### LuInAu2 (Heusler): biaxial strain in the (001) plane required for a target strain normal to the plane

For LuInAu2 (Heusler), the aim is a strain normal to the plane of 2.255 %, within 0.500 %, by adjusting the biaxial strain in the (001) plane. Each run is calculated with SevenNet-l3i5 in SevenNet. Runs could be performed at -3, -1.5, +1.5 and +3 % and at no other settings.

At -3 %, the first run yields 5.016 %. The result is too high, and because a crystal that is stretched in a plane usually gets thinner across it, the search moves to -1.5 %, where the value is 2.406 %. This falls within the tolerance, which concludes the search.